We search 10 crystals of space group P4/mmm for an elastic constant C33 of 147.3 GPa, within 10.0 GPa. Candidates are calculated one by one with PET-OMAD-S in UPET. Earlier calculations give the mean nearest-neighbour distance of each candidate:

```
candidate    mean nearest-neighbour distance (Å)
BaHf2W2S6                                 2.5111
RbKH2                                     2.8904
Li2Mg3As2Te                               2.7660
Zr4AgAu                                   2.9665
MoSiN2                                    2.1031
Ti2GaCu                                   2.6938
La6MgSi                                   3.3578
TaCo2Ir                                   2.6077
TaCu                                      2.7264
Al4CuAg                                   2.5215
```

A guide for crystals of space group P4/mmm: when the mean nearest-neighbour distance is larger, the elastic constant C33 is mostly lower. Earlier results show this.

Starting with Li2Mg3As2Te, we obtain 65.0 GPa. That is too low. So we take a crystal with a smaller mean nearest-neighbour distance: Al4CuAg, at 2.5215 Å. It gives 103.0 GPa. The last two results, joined by a straight line, point to a mean nearest-neighbour distance of about 2.2365 Å. Nearest among the remaining crystals is MoSiN2, with 2.1031 Å. Its result is 403.2 GPa. With a straight line through the last two results, we expect the target near a mean nearest-neighbour distance of 2.4598 Å. We take BaHf2W2S6 (2.5111 Å) and get 125.9 GPa. No crystal was found. Judging by the results and the search rule, the wanted mean nearest-neighbour distance lies between 2.1031 Å and 2.5111 Å. Every untried candidate falls outside this window. The nearest value came from BaHf2W2S6, with 125.9 GPa.